The aim here is to find the biaxial strain in its plane for which CrCl3 (single layer) has an electron affinity of 4.91 eV, within 0.01 eV, using PBEsol calculations in Quantum ESPRESSO. Runs are limited to 0, +1, +2 and +3 %, and no intermediate settings are available.

A first calculation is made at 0 % and gives 4.75 eV. At the extreme setting used first, the value was too low. Settings on one side are therefore the only ones left, and +2 % was tried next. It gave 4.91 eV. This agrees with the target of 4.91 eV within the tolerance, and the search ends after two runs.